The question is which share of As replaced by Sb brings the formation energy of Al6As5P (Pm) to −0.236 eV/atom, within 0.020 eV/atom. Calculations with PBEsol in VASP 6.6.1 answer it. The set of possible settings is limited to 0, 40, 60, 80 and 100 %.

The search starts at 100 %. The result is −0.153 eV/atom. The first setting lay at the edge of the range. The resulting value was too high. The search could only continue in one direction. It continued with 60 %. The value there is −0.249 eV/atom. This is close enough to −0.236 eV/atom. The search is complete.